Target for In8Te6SeS (Cmm2): a density of 5.78 g/cm³, within 0.01 g/cm³. I vary the strain along [010] under uniaxial stress and calculate each setting with PET-OMat-S in UPET. Runs are possible at -1.5, 0, +1.5 and +3 % only, so I have to work with those points.

At 0 % the first run gives 5.73 g/cm³. The value so far is too low. Since stretching a crystal usually lowers its density, I moved to -1.5 %, which gives 5.78 g/cm³. The result matches the target of 5.78 g/cm³ closely enough, so I end the search.